Finding the strain along the line at right angles to a shortest lattice vector under uniaxial stress that gives MoTeSe (single layer) the wanted band gap

At which strain along the line at right angles to a shortest lattice vector under uniaxial stress does the band gap of MoTeSe (single layer) come to 1.08 eV, within 0.01 eV? We answer this with PBE calculations in VASP 6.6.1. The workflow supports runs at -1.2, 0, +1.2 and +2.4 % and at no other settings.

The starting point is 0 %, with a result of 1.16 eV. That is too high, and one run does not tell us which way to go, so we try a second run at −1.2 %. It gives 1.19 eV. The linear estimate from the last two runs is about +3.2 %. The nearest setting we can use is +2.4 %, and it gives 1.08 eV. With that, the result is within the tolerance and the search is done.

For reference, here are all the runs described above, in the order we made them.

| strain (%) | band gap (eV) |
|---|---|
| 0 | 1.16 |
| −1.2 | 1.19 |
| 2.4 | 1.08 |